Searching crystals that contain platinum for a wanted mean nearest-neighbour distance

The question was which of 11 crystals that contain platinum had a mean nearest-neighbour distance of 2.51 Å, within 0.02 Å. We calculated the mean nearest-neighbour distance one candidate at a time, with MACE-MPA-0 in MACE.

For each candidate, the mean atomic mass was known in advance. The table gives it.

```
candidate             mean atomic mass (u)
PdPt3Sb8 (R-3)                      138.81
Ni3PtSi4Ge4 (I4/mmm)                 64.50
Li2PtOsO6 (R-3)                      49.52
CoPt2Si6 (Immm)                      68.62
PdPtTe4 (Pca2_1)                    135.32
SrPt3O4 (Pm-3n)                      92.11
NbPt4MoSi6 (Pm)                      94.81
MnPtTe2 (P-3m1)                     126.30
MnFe3NiPt3 (P2/m)                   108.30
ZrPtSi (Pnma)                       104.80
LaGa2FePt (I-4m2)                   105.86
```

Among crystals that contain platinum, a higher mean atomic mass had mostly gone with a larger mean nearest-neighbour distance in earlier results. We used this to choose. First came MnPtTe2. Its mean nearest-neighbour distance was 2.84 Å. Above the target. A crystal with a lower mean atomic mass was needed. We took SrPt3O4 (92.11 u), which gave 2.15 Å. The linear estimate gave a mean atomic mass of about 109.95 u. MnFe3NiPt3, at 108.30 u, was the nearest candidate left. Its result was 2.60 Å. From the last two results, a straight line pointed to a mean atomic mass near 105.06 u. We took ZrPtSi, whose mean atomic mass was 104.80 u. It gave 2.59 Å. That was too high. So a crystal with a lower mean atomic mass came next: NbPt4MoSi6, with 94.81 u. It gave 2.45 Å. The search ended without a match. The results so far and the search rule put the wanted mean atomic mass between 94.81 u and 104.80 u. No untried candidate lay in that range. The closest result was that of NbPt4MoSi6, at 2.45 Å.